I looked for the share of Se replaced by S at which CsYHgSe3 (Cmcm) has a density of 4.87 g/cm³, allowing 0.04 g/cm³ either way, using MACE-MPA-0 in MACE 0.3.16. As it stands, we can compute results at 0, 16.7, 50, 83.3 and 100 % and at no other settings.

The first run, at 50 %, gave 5.15 g/cm³. This value is too high. As one run does not show which way to go, I tried 0 % next, which gave 5.56 g/cm³.

On a straight line through the two latest runs, the target falls at about 84 %. The run at 83.3 %, the closest available, gave 4.89 g/cm³. With this result the target is met within the tolerance, after three runs.